Which of 8 crystals of four elements has an effective electron mass of 0.597 mₑ, to within 0.020 mₑ? Candidates are calculated one after another with vdW-DF in SIESTA 5.4.2. Relaxation of the crystal structures had been carried out beforehand with LDA. Earlier calculations provide the band gap for every candidate, as given in the following table.

```
candidate  structure  band gap (eV)
Be2SiSnN4       Aem2           2.96
KLaZr2O6      P4/mmm           3.15
KLaSn2O6      P4/mmm           1.74
AlIn2As2P         Cm           1.09
BaSrHf2O6     P4/mmm           3.84
KLaHf2O6      P4/mmm           3.64
La2ScAlO6     P4/mmm           3.14
BaSrZr2O6       Pmm2           3.38
```

Previous results for crystals of four elements suggest that the effective electron mass is mostly larger when the band gap is larger, and the candidates are chosen accordingly.

The first candidate is AlIn2As2P, whose effective electron mass comes out as 0.078 mₑ. Too low. The search turns to Be2SiSnN4, whose band gap of 2.96 eV is larger, and finds 0.413 mₑ. This lies below the target. With its larger band gap of 3.64 eV, KLaHf2O6 is calculated next and gives 1.047 mₑ. The straight line defined by the last two results meets the target at a band gap of approximately 3.16 eV. The next calculation is therefore for KLaZr2O6, whose band gap of 3.15 eV is the closest available, and it gives 0.597 mₑ. This is close enough to the target of 0.597 mₑ, and the search concludes with this crystal after four runs.